The question was which of 10 crystals of space group P4/mmm that contain oxygen has a degree of spin polarisation near the Fermi level of 74.71 %, within 2.00 %. The degree of spin polarisation near the Fermi level was calculated with LDA in Quantum ESPRESSO, for one candidate at a time. Structural relaxation had been carried out beforehand with PBEsol. Below, each candidate is given with its mean atomic mass, which was known in advance.

```
candidate  mean atomic mass (u)
SrTi3O6                   32.72
Sr2VFeO6                  37.80
Ba2TaRuO6                 65.27
BaZrFe2O6                 43.62
Ba2NbFeO6                 51.94
BaTi3O6                   37.69
BaHfFe2O6                 52.35
Ba2TaFeO6                 60.74
TaFePb2O6                 74.72
Ca2TiCrO6                 27.60
```

Earlier results for crystals of space group P4/mmm that contain oxygen show that those with a higher mean atomic mass mostly have a lower degree of spin polarisation near the Fermi level, and this was used to guide the choice of candidates. First, Ba2TaRuO6 was calculated, with a result of 8.58 %. To bring the result up, Ca2TiCrO6 was taken next, as its mean atomic mass of 27.60 u is lower. It gave 93.51 %. A linear estimate from the last two results places the target at a mean atomic mass of about 35.94 u. The nearest remaining candidate is BaTi3O6, at 37.69 u, which gave 69.29 %. Too low, so the search moved to a lower mean atomic mass, choosing SrTi3O6 at 32.72 u. It gave 74.69 %. The tolerance is met, so this is the crystal that was being looked for.